**A target density of states near the Fermi level in crystals of space group Pm that contain antimony**

Out of 10 crystals of space group Pm that contain antimony, we want the one with a density of states near the Fermi level of 0.32 states/eV per atom, give or take 0.01 states/eV per atom. Each candidate gets its own r2SCAN run in VASP.

The table below shows the mean nearest-neighbour distance for each candidate. We have these from earlier calculations.

| candidate | mean nearest-neighbour distance (Å) |
|---|---|
| In2Ag2Au3Sb3 | 2.821 |
| Al2Ga2SbN3 | 2.002 |
| Ga2B2Sb3As | 2.348 |
| In3Ag3SnSb | 2.831 |
| In3Ag3PbSb | 2.831 |
| GaInSb2N4 | 2.003 |
| In3Ag3BiSb | 2.839 |
| Bi2Sb2Te3Se3 | 2.769 |
| Al3InSbN3 | 1.979 |
| Sb2As2Te3Se3 | 2.678 |

In crystals of space group Pm that contain antimony, earlier results link the two. A larger mean nearest-neighbour distance mostly means a higher density of states near the Fermi level. We let that steer the choice. We start with In3Ag3PbSb. Its density of states near the Fermi level comes out at 0.38 states/eV per atom. Too high. So next we want a smaller mean nearest-neighbour distance. That's Sb2As2Te3Se3, at 2.678 Å. It gives 0.12 states/eV per atom. Put a straight line through the last two results. It puts the target at a mean nearest-neighbour distance of about 2.796 Å. Of those left, In2Ag2Au3Sb3 comes closest, at 2.821 Å. It gives 0.32 states/eV per atom. Good. This is the crystal we wanted.